The question is which of 8 crystals of space group Cm that contain oxygen has an effective hole mass of 0.49 mₑ, within 0.10 mₑ. The effective hole mass is calculated with LDA in CP2K, for one candidate at a time. The crystal structures had been relaxed with PBEsol before these calculations.

The table below lists the minimum direct gap of each candidate. These values come from earlier calculations.

```
candidate	minimum direct gap (eV)
MgZnCdO3	0.721
LaYSc2O6	3.349
Mg3CdO4	1.389
AlGaO3	3.208
Mg2GeS2O2	0.855
LaSb3O8	2.062
MgZn3Cd2O6	0.365
Zn3In2GeO8	0.909
```

Earlier work on crystals of space group Cm that contain oxygen gives a rule. A larger minimum direct gap mostly means a larger effective hole mass. The search follows this rule.

The first candidate is Mg3CdO4. Its effective hole mass comes out as 2.12 mₑ. The result is too high. The next candidate is MgZn3Cd2O6, with a smaller minimum direct gap of 0.365 eV. It gives 0.30 mₑ. By a linear estimate, the target needs a minimum direct gap of about 0.472 eV. Among the remaining crystals, MgZnCdO3 is closest (0.721 eV). It gives 0.46 mₑ. That matches the target. No further crystal needs to be checked.